Calculations with PBE+D3(BJ) in Quantum ESPRESSO are used to find the biaxial strain in the (0001) plane at which the volume per atom of Te (P3_121) comes to 31.3 Å³, within 0.1 Å³. Runs are possible at -2.4, -1.6, -0.8 and 0 %, and not at any setting in between.

A first run is made at 0 %. It gives 31.9 Å³.

It is known that stretching a crystal usually gives it more volume. As the value obtained so far is too high, the search moves to -1.6 %, and the result there is 31.3 Å³. This is within the tolerance of the target, so the search ends after two runs.